### Finding the share of N replaced by C that gives Ta3Nb4VN8 (Cm) a chosen volume per atom

Runs with r2SCAN in the unnamed plane-wave code are used to find the share of N replaced by C that brings the volume per atom of Ta3Nb4VN8 (Cm) to 10.573 Å³, within 0.040 Å³. Calculations are available only at 0, 25, 62.5, 75 and 100 %.

The search starts at 100 %, which gives 11.296 Å³.

At the first setting, which lies at one end of those available, the value is too high. It follows that the next candidate is 75 %. This run gives 11.107 Å³.

By a straight line through the last two points the target lies at about 4 %. The run at 0 %, nearest to it, gives 10.568 Å³.

This meets the target: at 0 % the value is 10.568 Å³, found after three runs.